**Locating a crystal with a set density among crystals that contain calcium**

The density of 15 crystals that contain calcium is calculated one candidate at a time, with PBE+D3(BJ) in GPAW, until one reaches 5.34 g/cm³ within 0.20 g/cm³.

The following table gives the known mean atomic mass of each candidate.

\begin{tabular}{lrr}
\hline
candidate & structure & mean atomic mass (u) \\
\hline
CaAgAs & P6\_3/mmc & 74.3 \\
CaS & rock salt & 36.1 \\
Ca2P & R-3m & 37.0 \\
CaMgCd2Cl8 & P2\_1/m & 47.7 \\
Na2CaH2Cl2 & P4/mmm & 22.7 \\
CaHg2As2 & I4/mmm & 118.2 \\
SrCa2SnF8 & P4mm & 36.5 \\
CaAg2H2Cl2 & P4/mmm & 47.0 \\
CaZrI2O2 & P4mm & 69.5 \\
K2CaH2Cl2 & P4/mmm & 27.3 \\
Ca2N & R-3m & 31.4 \\
Ca2SeS & P-6m2 & 47.8 \\
Ca2ZnN2 & I4/mmm & 34.7 \\
Ca2Li2Mg2O5 & P-3m1 & 20.2 \\
CaMg2Sb2 & P-3m1 & 66.4 \\
\hline
\end{tabular}

Earlier results for crystals that contain calcium show that a higher mean atomic mass mostly goes with a higher density. This guides the choice of candidates. The search starts with CaMg2Sb2, which gives 4.04 g/cm³. The value falls short of the target, so the next candidate has a higher mean atomic mass. CaZrI2O2, at 69.5 u, gives 5.26 g/cm³. This meets the target within the tolerance, so the search ends here with this crystal.